The target was a transverse speed of sound of 1.7 km/s, within 0.1 km/s, among 8 crystals of space group P3m1. Calculations used PBE in VASP, one candidate at a time.

The volume per atom of each candidate was known from earlier calculations and is listed below.

```
candidate  volume per atom (Å³)
Cd3HgSeS3                27.231
Zn2CdO3                  13.823
Zn3SeS2                  21.293
Zn2CdS3                  22.097
B4AsPN2                   9.363
Zn2CdSe3                 25.637
MgGeN2                   12.311
Zn2BeHgS4                20.211
```

The search drew on earlier results for crystals of space group P3m1, in which a larger volume per atom mostly coincided with a lower transverse speed of sound. The first calculation, for Zn2CdSe3, returned 2.0 km/s. Too high. A larger volume per atom was sought, and Cd3HgSeS3, at 27.231 Å³, gave 1.7 km/s. This was the crystal sought, and the search for 1.7 km/s ended after two runs.